Screening crystals of space group I-42d for a target maximum zone-centre phonon frequency without LO shift

One candidate at a time, PET-OMat-S calculations in UPET give the maximum zone-centre phonon frequency without LO shift of 10 crystals of space group I-42d, until one reaches 300.17 cm⁻¹ within 20.00 cm⁻¹. Earlier calculations provide the bulk modulus for the candidates as follows.

```
candidate	bulk modulus (GPa)
ZnGeN2	158.12
Hg2SeS	44.32
In2AsP	52.51
AgGaS2	60.34
CdSnAs2	42.32
LiAlS2	45.72
CuSiP2	89.45
MgHfAs2	54.06
KNiO2	53.59
LiYS2	31.89
```

Among crystals of space group I-42d, a higher bulk modulus mostly goes with a higher maximum zone-centre phonon frequency without LO shift, according to earlier results. This guides the choice of candidates.

The search starts with ZnGeN2, which gives 713.01 cm⁻¹. The result lies above the target. Next is CuSiP2, whose bulk modulus of 89.45 GPa is lower, and the calculation gives 447.32 cm⁻¹. From the last two results, a linear estimate puts the target at about 51.42 GPa in bulk modulus. Among those left, In2AsP is nearest at 52.51 GPa, and its result is 300.24 cm⁻¹. That is within the tolerance, which ends the search with this crystal.